# Searching crystals that contain aluminium for a wanted volume per atom

Using LAK in VASP 6.6.1, I compute the volume per atom of one candidate after another among 11 crystals that contain aluminium until one is at 29.5 Å³ to within 0.3 Å³.

Candidates with their mean atomic mass, known in advance:

```
candidate           mean atomic mass (u)
BaZrAl2O6 (P4/mmm)                 37.85
ScAl3 (Cu3Au type)                 31.48
AlGa4Sb4As (Cm)                    86.78
AlCu3 (Pmmm)                       54.41
GaAlN2 (P3m1)                      31.18
InAlN2 (P-6m2)                     42.45
YAl10InN12 (P-1)                   26.73
InAlN2 (P4/mmm)                    42.45
SrZrAl2O6 (R32)                    32.88
AlNi (R-3m)                        42.84
Al2Ga3InN6 (P31m)                  38.50
```

I go by a trend among crystals that contain aluminium: a higher mean atomic mass usually comes with a larger volume per atom. I started with ScAl3 and got 17.2 Å³. Below target. Next candidate: AlCu3, mean atomic mass 54.41 u, which is higher. It gives 12.7 Å³. I expected AlCu3 to come closer, but it moved away. The mean atomic mass does not tell the whole story. To bring the value up I chose AlGa4Sb4As, whose mean atomic mass of 86.78 u is higher. Its result is 29.3 Å³. The result for AlGa4Sb4As, 29.3 Å³, is close enough to 29.5 Å³. That took three runs.